### Matching a target mean nearest-neighbour distance within a set of crystals of space group I4mm that contain oxygen

The goal is a mean nearest-neighbour distance of 2.2158 Å, within 0.0050 Å, among 9 crystals of space group I4mm that contain oxygen. The candidates are calculated one by one with rigid-ion Morse in LAMMPS.

For guidance, the table below gives the known mean atomic mass of each candidate.

```
candidate,mean atomic mass (u)
SrCaTiO4,34.2
BaCaTiO4,41.3
Sr3TiSnO7,45.1
BaSrTiO4,48.1
Sr3ZrTiO7,42.8
Sr2CaTi2O7,35.3
Sr2CaZr2O7,42.5
BaSr3Zr2Sn2O12,50.6
Ba3SrZr2Sn2O12,55.6
```

Since earlier results for crystals of space group I4mm that contain oxygen show that those with a higher mean atomic mass mostly have a larger mean nearest-neighbour distance, we let the mean atomic mass guide which candidate comes next.

1. The search begins with SrCaTiO4, at 2.0788 Å.
2. Because the result is too low, we choose BaSr3Zr2Sn2O12 next, whose mean atomic mass of 50.6 u is higher. Its value is 2.2191 Å.

This crystal therefore fulfils the search, which ends after two runs.